# Locating a given shear modulus among crystals that contain boron

Among 13 crystals that contain boron, a crystal with a shear modulus of 122.5 GPa, to within 5.0 GPa, was sought. Candidates were calculated one after another with PET-OMat-S, using UPET. Values of the volume per atom for each candidate were available from earlier calculations and are listed in the following table.

| candidate | volume per atom (Å³) |
|---|---|
| TaWB4 (P-6m2) | 9.526 |
| AlBAsN (Pmm2) | 12.497 |
| AlInFe4B4 (Cmmm) | 9.795 |
| GaBP2 (P3m1) | 16.013 |
| Ta6Si2B (P-62m) | 15.523 |
| BAs (zinc blende) | 13.980 |
| Na3BSeS2 (C2/c) | 22.602 |
| Fe3OsB4 (Pm) | 8.625 |
| TiB (I4_1/amd) | 10.621 |
| In2BSbAs2 (Imm2) | 25.313 |
| FeCoB2 (Pbcm) | 7.879 |
| HfTiB2 (P2_1/m) | 11.880 |
| MnFeB2 (Pmn2_1) | 8.189 |

Earlier results for crystals that contain boron showed that those with a larger volume per atom mostly had a lower shear modulus, and this guided the choice of candidates.

For HfTiB2, the first candidate, the calculated shear modulus was 154.5 GPa.

As the value exceeded the target, the next candidate was BAs, whose volume per atom was larger at 13.980 Å³. The result was 119.2 GPa.

This crystal matched the target of 122.5 GPa, and the search ended after two runs.